# Biaxial strain in the (001) plane needed for a given volume per atom in Ba2TiRuO6 (P4/mmm)

This entry records a search for the biaxial strain in the (001) plane at which Ba2TiRuO6 (P4/mmm) attains a volume per atom of 12.21 Å³ to within 0.02 Å³, using PBEsol in Quantum ESPRESSO. Calculations for this entry are available only at -3, -2, -1 and 0 %.

The opening run is made at -3 % and comes out at 12.07 Å³. The value so far is too low, and since stretching a crystal usually gives it more volume, the next setting to try is -1 %, which gives 12.38 Å³. By a linear estimate from the last two runs, the target should lie near -2.1 %. Using the closest available setting, -2 %, gives 12.22 Å³. This meets the target of 12.21 Å³ within the tolerance, and the search is complete.